This example searches 12 crystals that contain aluminium for a band gap of 4.492 eV, within 0.200 eV. Using SIESTA with vdW-DF, we calculate the candidates one by one. The crystal structures were relaxed beforehand with PBE, a different method from the one used for these values. The mean atomic mass is already known for every candidate and is listed in the table below.

<table>
<tr><th>candidate</th><th>structure</th><th>mean atomic mass (u)</th></tr>
<tr><td>Al7Co4Ir</td><td>Pmmm</td><td>51.40</td></tr>
<tr><td>VAl3</td><td>I4/mmm</td><td>32.97</td></tr>
<tr><td>Al2CoIr</td><td>P4/mmm</td><td>76.28</td></tr>
<tr><td>Al5Ga2AsN8</td><td>P-42m</td><td>28.83</td></tr>
<tr><td>AlGaO3</td><td>C2/m</td><td>28.94</td></tr>
<tr><td>AlBiO3</td><td>R3m</td><td>56.79</td></tr>
<tr><td>AlInO3</td><td>I4/mcm</td><td>37.96</td></tr>
<tr><td>Al2O3</td><td>R-3c</td><td>20.39</td></tr>
<tr><td>AlInSbN</td><td>P3m1</td><td>69.39</td></tr>
<tr><td>AlBN2</td><td>P3m1</td><td>16.45</td></tr>
<tr><td>LuAlO3</td><td>I4/mcm</td><td>49.99</td></tr>
<tr><td>Al4CuPd</td><td>P4/mmm</td><td>46.32</td></tr>
</table>

Among crystals that contain aluminium, earlier results show a general pattern: where the mean atomic mass is higher, the band gap is mostly smaller. This helps guide the search. For the first candidate, LuAlO3, the band gap is 4.186 eV. Below the target: a lower mean atomic mass is needed, and Al4CuPd, at 46.32 u, gives 0.000 eV. Here the result for Al4CuPd went the wrong way, against what the rule of thumb suggests. The mean atomic mass is therefore not all that counts. We continue with the search. As the value falls short of the target, a crystal with a lower mean atomic mass is chosen next. This is AlBN2, at 16.45 u, and the result is 4.523 eV. With this result the search ends: this crystal is the one that was looked for.